### A search over crystals that contain yttrium for a chosen value of formation energy

To find a formation energy of -1.66 eV/atom, within 0.07 eV/atom, among 9 crystals that contain yttrium, we calculate the formation energy of single candidates in turn, with PBEsol in CP2K. The following table gives the mean atomic mass of all candidates, known before the search begins.

| candidate | mean atomic mass (u) |
|---|---|
| Y5AlN6 (P-6m2) | 46.3 |
| Y2MgO4 (I4/mmm) | 38.0 |
| LaY2Sc3O9 (Cm) | 39.7 |
| LuYV2O8 (I-4) | 41.1 |
| Y3As2P (Immm) | 74.6 |
| YAgO2 (P6_3/mmc) | 57.2 |
| La3YSc4O12 (Im-3m) | 43.9 |
| CaY2Se4 (spinel) | 76.3 |
| YGe (Cmcm) | 80.8 |

We let earlier results for crystals that contain yttrium guide the choice. In those, a higher mean atomic mass mostly came with a higher formation energy.

We begin with YAgO2, for which the calculation gives -2.31 eV/atom.

Too low, then, and so the next candidate should have a higher mean atomic mass. We take Y3As2P (74.6 u) and find -1.62 eV/atom.

This crystal meets the requirement, which completes the search.